Aim: a crystal among 15 crystals of three elements with a maximum zone-centre phonon frequency without LO shift of 635.0 cm⁻¹, within 30.0 cm⁻¹. Method: CHGNet 0.3.0 in the chgnet package, one candidate at a time. For each candidate the volume per atom is available from earlier calculations and is listed here.

| candidate | structure | volume per atom (Å³) |
|---|---|---|
| MgSiN2 | I-42d | 10.819 |
| Hg2TeSe | R3m | 33.707 |
| MgCuO2 | P3m1 | 11.866 |
| HfVO4 | I-4m2 | 12.912 |
| Cd2TeSe | R3m | 32.852 |
| ScBO3 | R-3c | 10.297 |
| ZnCd3Se4 | Pm | 28.208 |
| GaAl3N4 | P-43m | 10.904 |
| NiCuO4 | Imma | 11.276 |
| BaPd2P2 | P4/mmm | 21.693 |
| Mn3SeO6 | R-3 | 11.818 |
| TaW2O8 | Cmmm | 12.176 |
| BaSnO3 | cubic perovskite | 14.687 |
| MnNi2Sn | Heusler | 13.746 |
| TiSiC2 | P6_3mc | 11.589 |

For crystals of three elements, earlier results show the volume per atom and the maximum zone-centre phonon frequency without LO shift mostly moving in opposite directions: a larger volume per atom, a lower maximum zone-centre phonon frequency without LO shift. I choose the candidates with this in mind. I begin with MgSiN2 and obtain a maximum zone-centre phonon frequency without LO shift of 747.1 cm⁻¹. The value is above the target. I move to MnNi2Sn, whose volume per atom is larger (13.746 Å³), and obtain 136.9 cm⁻¹. A straight line through the last two results puts the target at a volume per atom of about 11.357 Å³. Among the remaining candidates, NiCuO4 comes nearest (11.276 Å³). It gives 557.7 cm⁻¹. Drawing a straight line through the last two results gives a volume per atom of about 10.822 Å³ for the target. Of those left, GaAl3N4 is closest, at 10.904 Å³. The result is 645.6 cm⁻¹. The result is close enough to 635.0 cm⁻¹, so this crystal is my answer.